Setting the density of MgSnS2 (P4/nmm) with the pressure: a worked example

Which pressure gives MgSnS2 (P4/nmm) a density of 4.082 g/cm³? We accept any result within 0.040 g/cm³. To find out, we run r2SCAN+rVV10 calculations in the unnamed code. Keep in mind that only a few settings are available. They are 0, 2, 4 and 6 GPa.

Our starting point is 0 GPa. There the calculation gives 3.313 g/cm³. The current value is too low. Here the physics helps, since pressure raises the density. The next setting is therefore 4 GPa. It gives 3.885 g/cm³. Let us use a straight line through the last two results. It suggests about 5.4 GPa. The closest setting we can run is 6 GPa. The result there is 4.096 g/cm³. This value lies within the tolerance. The search ends after three runs.

Let us gather all the runs in one place. The table below shows them in the order they were made.

| pressure (GPa) | density (g/cm³) |
|---|---|
| 0 | 3.313 |
| 4 | 3.885 |
| 6 | 4.096 |